Target: a mean nearest-neighbour distance of 2.663 Å for Ru3Mo (P3m1), with a tolerance of 0.001 Å. We vary the strain along [0001] under uniaxial stress and calculate each case with PET-OMAD-S in UPET 0.3.1. The available runs are at 0, +1, +2 and +3 % only.

At 0 % the result is 2.652 Å. So far the result is too low. The physics helps here: stretching a crystal usually moves its atoms apart. Following that, we run +1 % and obtain 2.661 Å. That step went the right way but not far enough, so we go on to +3 %. It gives 2.674 Å. The runs at +1 % and +3 % enclose the target. A run at +2 %, between them, gives 2.667 Å. The two neighbouring settings +1 % and +2 % give results on either side of 2.663 Å, and both are outside the tolerance. +1 % is the nearer of the two, with 2.661 Å. If we connect the two results with a straight line, it meets 2.663 Å at about +1.3 %.